# Screening crystals that contain silver for a target elastic constant C33

Aim: among 11 crystals that contain silver, find one with an elastic constant C33 of 64.3 GPa, within 2.0 GPa. Candidates are calculated one by one with PBE+D3 in CP2K.

The table lists the mean nearest-neighbour distance of each candidate, as known from earlier calculations.

<table>
<tr><th>candidate</th><th>mean nearest-neighbour distance (Å)</th></tr>
<tr><td>LiIn2AgTe4 (I-4)</td><td>2.7426</td></tr>
<tr><td>Ba2Ag2BiP (P-6m2)</td><td>3.0080</td></tr>
<tr><td>GaAgSe2 (I-42d)</td><td>2.4875</td></tr>
<tr><td>Ba2Ag2AsP (P-6m2)</td><td>2.9058</td></tr>
<tr><td>LiIn2AgSe4 (I-4)</td><td>2.5533</td></tr>
<tr><td>LiAgF2 (R-3m)</td><td>2.0438</td></tr>
<tr><td>Ag2PbAsI (P3m1)</td><td>2.7643</td></tr>
<tr><td>LiAgBrCl (P4/mmm)</td><td>2.7587</td></tr>
<tr><td>LiAgH2 (R-3m)</td><td>1.7660</td></tr>
<tr><td>NaAgF2 (R-3m)</td><td>2.3712</td></tr>
<tr><td>GaAgTe2 (I-42d)</td><td>2.6855</td></tr>
</table>

For crystals that contain silver, earlier results suggest that the elastic constant C33 is mostly lower where the mean nearest-neighbour distance is larger, so the choice follows the mean nearest-neighbour distance.

The search starts with GaAgTe2, which gives 56.8 GPa.

To go up, the next choice is LiIn2AgSe4, whose mean nearest-neighbour distance of 2.5533 Å is smaller. It gives 54.6 GPa.

Against the rule of thumb, LiIn2AgSe4 lands further from the target. The mean nearest-neighbour distance alone does not decide the result, and the search continues. Since the result falls short of the target, the next candidate is chosen with a smaller mean nearest-neighbour distance. This is GaAgSe2, with a mean nearest-neighbour distance of 2.4875 Å, and its calculation yields 65.0 GPa.

This crystal is the one the search was looking for.